**SrNb2PbO6 (P4/mmm): choosing the strain along [001] under uniaxial stress to reach a given transverse strain**

I searched for the strain along [001] under uniaxial stress at which the calculated transverse strain of SrNb2PbO6 (P4/mmm) equals 0.290 % within 0.050 %. All runs used PBE in VASP. I could run the calculations only at the following settings: -2, -1, +1 and +2 %.

A first run at -2 % resulted in 0.519 %. The last result was too high, and because a crystal that is stretched in one direction usually shrinks across it, the following run used -1 %. It returned 0.258 %. Since this value lies within the tolerance, no further runs were needed, and the search took two runs in total. Between the runs, the value of 0.290 % would be met exactly at roughly -1.12 %.